Calculations with PET-OMat-S in UPET serve to locate the strain along [100] under uniaxial stress at which Ge6SnTe6Se (Cm) reaches a density of 5.789 g/cm³, within 0.010 g/cm³. Runs are possible at 0, +1.5, +3 and +4.5 % only, so the answer has to be one of these settings.

The first run, at 0 %, gives 5.820 g/cm³.

With the value too high, the choice of the next setting follows from the fact that stretching a crystal usually lowers its density. It is +1.5 %, with a result of 5.763 g/cm³. Between 0 % and +1.5 %, two neighbouring settings, the result passes through 5.789 g/cm³, but neither one lies within the tolerance. The nearest result is 5.763 g/cm³ for +1.5 %. A straight line between them would reach the target at roughly +0.8 %.